### Locating the biaxial strain in the (0001) plane at which MoSi2 (P6_222) reached the desired volume per atom

For MoSi2 (P6_222), the aim was to find the biaxial strain in the (0001) plane at which the volume per atom came to 14.15 Å³, to within 0.03 Å³. This was done by calculations with PBE, using GPAW 26.7.0. Calculations could be performed at 0, +1, +2 and +3 %, and at these settings alone.

The first run, at +1 %, gave 13.76 Å³. Because stretching a crystal usually gives it more volume, and the value up to this point was too low, +3 % was taken as the next setting. It yielded 14.16 Å³. The result was therefore close enough to the target of 14.15 Å³, and no further runs were made.